### A wanted band gap among crystals of space group R-3m that contain sulfur: work so far

The task is to find, among 8 crystals of space group R-3m that contain sulfur, a crystal whose band gap is 0.229 eV to within 0.030 eV. Each candidate is calculated separately using FLEUR with LDA (VWN). The starting point was a set of structures relaxed earlier with r2SCAN+D3(BJ).

Here is the mean atomic mass of every candidate, known in advance.

\begin{tabular}{lr}
\hline
candidate & mean atomic mass (u) \\
\hline
Bi2S3 & 102.83 \\
Bi2TeS2 & 121.94 \\
In2S3 & 65.16 \\
HfS2 & 80.87 \\
ZrS2 & 51.78 \\
GaS & 50.89 \\
Bi2Te2S & 141.04 \\
SnS2 & 60.94 \\
\hline
\end{tabular}

Among crystals of space group R-3m that contain sulfur, earlier results show that a higher mean atomic mass mostly goes with a smaller band gap. I let this guide which candidate to try.

I started with GaS. Its band gap comes out as 1.352 eV. The value is above the target. I therefore chose Bi2Te2S, with its higher mean atomic mass of 141.04 u, and got 0.245 eV. I therefore ended the search here, since this is the crystal I set out to find.